Which of 12 crystals that contain barium has a volume per atom of 14.63 Å³, within 0.70 Å³? The volume per atom is calculated for one candidate at a time with r2SCAN in the unnamed code.

As a guide, the known values of the mean atomic mass are listed below for each candidate.

```json
[
  {"candidate": "Ba2ZrNbO6", "structure": "P4/mmm", "mean atomic mass (u)": 55},
  {"candidate": "BaZnO2", "structure": "Cmcm", "mean atomic mass (u)": 59},
  {"candidate": "RbKBa5Sr", "structure": "Amm2", "mean atomic mass (u)": 112},
  {"candidate": "BaZrS3", "structure": "Pnma", "mean atomic mass (u)": 65},
  {"candidate": "BaMgGe", "structure": "P4/nmm", "mean atomic mass (u)": 78},
  {"candidate": "BaO", "structure": "rock salt", "mean atomic mass (u)": 77},
  {"candidate": "BaAl2O4", "structure": "P6_322", "mean atomic mass (u)": 36},
  {"candidate": "BaZrO3", "structure": "P6_3/mmc", "mean atomic mass (u)": 55},
  {"candidate": "BaZnSeO", "structure": "Pm", "mean atomic mass (u)": 74},
  {"candidate": "BaTiS2O", "structure": "P4/mmm", "mean atomic mass (u)": 53},
  {"candidate": "Ba3GaO", "structure": "Pm-3m", "mean atomic mass (u)": 100},
  {"candidate": "Ba2BiSbO6", "structure": "R-3", "mean atomic mass (u)": 70}
]
```

For crystals that contain barium, earlier results indicate that the volume per atom is mostly larger when the mean atomic mass is higher. The search makes use of this.

1. The search begins with BaZnSeO. Its volume per atom is 22.61 Å³.
2. With the result above the target, we continue with BaZrS3, whose mean atomic mass is lower at 65 u. It gives 24.78 Å³.
3. Contrary to the rule of thumb, BaZrS3 takes the result further from the target. The mean atomic mass evidently does not decide alone, and we continue. With the result above the target, we continue with Ba2ZrNbO6, whose mean atomic mass is lower at 55 u. It gives 14.33 Å³.

No further crystals need to be examined, since this one meets the target within the tolerance.